# Finding the strain along [1-100] under uniaxial stress that gives BN (P6_3/mmc) a chosen volume per atom

At what strain along [1-100] under uniaxial stress does the volume per atom of BN (P6_3/mmc) reach 8.97 Å³, within 0.01 Å³? We answer this with calculations using r2SCAN+rVV10 in VASP. Only the following settings are available for runs: 0, +0.5, +1 and +1.5 %.

Starting at 0 %, we find 8.85 Å³. Our current result is too low. We know that stretching a crystal usually gives it more volume, and this tells us to move to +0.5 %. There the value is 8.89 Å³.

From a straight line through the last two points we estimate +1.50 %. The closest setting available is +1.5 %, giving 8.96 Å³. Since this is within the tolerance, the search is finished after three runs.